Search over share of Pb replaced by Bi for the target formation energy of LaPb3 (Cu3Au type)

This memo records a search for the share of Pb replaced by Bi at which LaPb3 (Cu3Au type) has a formation energy of -0.4820 eV/atom, within 0.0100 eV/atom, using MACE-MPA-0 in MACE 0.3.16. Runs are available only at the following settings: 0, 33.3, 66.7 and 100 %.

Run 1 at 66.7 %: -0.5456 eV/atom.

This is below the target. One run does not show which direction to go, so a second run is made at 33.3 %. It gives -0.5015 eV/atom.

The result moved toward the target but did not reach it, so the search continues to 0 %, which gives -0.4530 eV/atom.

The results for the adjacent settings 0 % and 33.3 % enclose -0.4820 eV/atom, yet each lies outside the tolerance. The closest result belongs to 33.3 % and amounts to -0.5015 eV/atom. Joining the two results by a straight line gives an estimate of about 20 % for the target.